The aim is to find, among 13 crystals that contain indium, a crystal with a density of states near the Fermi level of 0.481 states/eV per atom within 0.020 states/eV per atom. Candidates are calculated one after another with r2SCAN+rVV10 in VASP 6.6.1.

Below, the mean nearest-neighbour distance of each candidate is given as found in earlier calculations.

| candidate | structure | mean nearest-neighbour distance (Å) |
|---|---|---|
| InBN2 | P-6m2 | 1.8982 |
| InCu3 | Cu3Au type | 2.6853 |
| Na2InPb | F-43m | 3.2632 |
| Ga3In2As4N | R3m | 2.3610 |
| InPd3 | Cu3Au type | 2.8211 |
| InTe | rock salt | 3.0989 |
| Ga2In2SbN3 | P3m1 | 2.1151 |
| BaMgIn3 | I-4m2 | 3.0594 |
| NaInO | P4/mmm | 2.2595 |
| InCuAu2 | P4/mmm | 2.8397 |
| In2O | Pn-3m | 2.1692 |
| YIn | CsCl type | 3.2378 |
| In2PN | P-3m1 | 2.4904 |

Among crystals that contain indium, a larger mean nearest-neighbour distance mostly goes with a higher density of states near the Fermi level, according to earlier results. The search uses this to choose the next candidate.

First in line is InCu3, with a calculated value of 0.278 states/eV per atom. Too low. A larger mean nearest-neighbour distance should help, so InTe (3.0989 Å) comes next and yields 0.473 states/eV per atom. This is the crystal that was sought, and no further candidates need to be checked.